### The band gap of SnSeS (Imma) as a function of thickness of a film with (110) faces

Using SIESTA with revPBE+D3(BJ), we search for the thickness of a film with (110) faces giving SnSeS (Imma) a band gap of 0.79 eV, within 0.02 eV. Before these calculations, the crystal structures were relaxed with PBEsol. Any run has to use one of 5.3, 8, 10.6 and 13.3 Å.

At 13.3 Å, the first result is 0.54 eV. Starting from an extreme setting left just one direction open once the first value proved too low. Next in line is 10.6 Å, which yields 0.64 eV. The direction was right, so we push on to 8 Å, which gives 0.79 eV. The target of 0.79 eV is thus met within the tolerance after three runs.